Finding a crystal with a given electron affinity among films with (11-20) faces

This study searches among 12 films with (11-20) faces for one with an electron affinity of 3.214 eV, to within 0.050 eV, calculating candidates one by one with PBE+D3(BJ) in GPAW. The calculations start from structures that had previously been relaxed with PBEsol.

For each candidate, the band gap has been computed before. The following table lists these values.

```
candidate         crystal structure             film  band gap (eV)
GaAlP2(11-20)                  P3m1            5.8 Å          1.159
MgZn2CdS4(11-20)               P3m1            9.8 Å          2.354
ZnCdSeS(11-20)                  R3m           10.0 Å          1.664
BeCdSeS(11-20)                  R3m            3.9 Å          2.996
LiInTe2(11-20)                 P3m1            9.0 Å          1.135
AlGaSbP(11-20)                 P3m1            4.1 Å          1.596
AlGaInP3(11-20)                P3m1            7.9 Å          1.357
SiGe2Sn(11-20)                  R3m  8.2 Å, H-capped          1.122
NaSbTe2(11-20)                 R-3m           10.9 Å          0.553
GaAlSb2(11-20)                  R3m            8.7 Å          0.688
AlInP2(11-20)                   R3m            6.0 Å          0.584
RbKCl2(11-20)                  R-3m            4.5 Å          4.553
```

Previous work on films with (11-20) faces indicates that a larger band gap usually accompanies a smaller electron affinity. This relation helps decide which candidate to try next.

The first calculation, for SiGe2Sn(11-20), yields an electron affinity of 3.310 eV. The result lies above the target, so the next choice is GaAlP2(11-20), with a larger band gap of 1.159 eV. This gives 4.481 eV. The calculation for GaAlP2(11-20) did not follow the rule of thumb, as its result lies further from the target. The band gap is thus only a rough guide, and the search proceeds. To bring the value down toward the target, we move to a larger band gap with BeCdSeS(11-20), whose band gap is 2.996 eV. Its result is 3.200 eV. This is the crystal the search was looking for, so no further candidates need to be checked.